Using PBE in VASP 6.6.1, I searched for the share of Al replaced by Sc that gives Al2GaBN4 (Aem2) a density of 4.31 g/cm³, within 0.01 g/cm³. I could only run the calculations at 0, 25, 50, 75 and 100 %.

Starting at 75 %, I get 4.25 g/cm³. That is too low, and from one run I cannot tell which way to go, so I make a second run at 25 %. It gives 4.15 g/cm³. The last step went the wrong way, so I try 100 % on the other side. It gives 4.31 g/cm³. With this, the search is done. The result is within the tolerance, and it took three runs.